Target: a phonon-limited hole mobility at 300 K of 177.8 cm²/(V s), within 8.0 cm²/(V s). Candidates: 12 crystals of three elements. Method: r2SCAN in VASP 6.6.1, one candidate per run. Mobilities combine HSE06 bands (VASP) with GGA electron–phonon couplings (Quantum ESPRESSO). Values of band gap for each candidate, from earlier calculations, are listed below.

| candidate | band gap (eV) |
|---|---|
| SrZn2P2 (P-3m1) | 1.1 |
| Sc3GaN4 (Cmmm) | 0.9 |
| Zn3Se2S (P3m1) | 1.9 |
| ZrZnN2 (P3m1) | 2.5 |
| Al3AsP2 (I-4m2) | 1.8 |
| HfAl2Ru (F-43m) | 0.3 |
| Ga2SeS2 (Imm2) | 1.1 |
| YAgS2 (P3m1) | 2.5 |
| SrPH (R3m) | 1.1 |
| Sc2TeS2 (Immm) | 1.1 |
| Sc3InN4 (Cmmm) | 1.2 |
| B3P2N (Imm2) | 0.9 |

Among crystals of three elements, a larger band gap has mostly been found together with a lower phonon-limited hole mobility at 300 K in earlier results. This trend is used to select candidates.

The search starts with B3P2N, which gives 716.9 cm²/(V s).

Above target. Next is ZrZnN2, with a larger band gap (2.5 eV). Result: 109.4 cm²/(V s).

Since the value is below the target, Zn3Se2S is chosen next for its smaller band gap of 1.9 eV. It yields 75.9 cm²/(V s).

Zn3Se2S moved the result away from the target. The band gap is evidently an incomplete guide, and the search continues. Since the value is below the target, Al3AsP2 is chosen next for its smaller band gap of 1.8 eV. It yields 150.6 cm²/(V s).

The result falls short of the target. The next candidate has a smaller band gap: Sc3InN4 (1.2 eV), which gives 90.5 cm²/(V s).

The result for Sc3InN4 moved away from the target, contrary to the rule of thumb, so the band gap is not the only factor. The search continues. Since the value is below the target, SrZn2P2 is chosen next for its smaller band gap of 1.1 eV. It yields 174.9 cm²/(V s).

The result matches the target, which identifies this crystal as the one sought and ends the search.